Which of 11 crystals of space group P-1 has a mean nearest-neighbour distance of 1.25 Å, within 0.05 Å? We answer this by calculating the mean nearest-neighbour distance with MACE-MPA-0+D3(BJ) in MACE 0.3.16, one candidate after the other. The table below lists the mean atomic mass of each candidate, which is already known.

```
candidate,mean atomic mass (u)
LiBH8O7,8
HfTiGe2O8,42
RbBH8O7,13
AsP2H5O10,17
KBH8O7,10
NaBH8O7,9
Cu4P2O9,31
MnReS4,62
Al2Ge4O11,31
In2SeS,85
Ba2Sr2ZrHf3O12,63
```

The search is guided by a trend seen in earlier results for crystals of space group P-1. Those with a higher mean atomic mass mostly also have a larger mean nearest-neighbour distance. We start with In2SeS, which gives 2.59 Å. That is too high, so the next candidate has a lower mean atomic mass: AsP2H5O10, with 17 u. It gives 1.26 Å. This crystal therefore meets the target of 1.25 Å, and the search is complete after two runs.